The task is to find a strain along [0001] under uniaxial stress for Si5Ge6Pb (P3m1). At that strain along [0001] under uniaxial stress, the mean nearest-neighbour distance should be 2.4194 Å, within 0.0020 Å. Calculations with r2SCAN in GPAW answer this. The settings at which a calculation may be performed are restricted to -1.5, 0, +1.5 and +3 %.

The search begins at 0 %. There the value is 2.4346 Å. So far the result was too high. It is known that stretching a crystal usually moves its atoms apart. That pointed to −1.5 % as the next setting. The run gave 2.4181 Å. The target is 2.4194 Å, and this is within the tolerance. We stop here.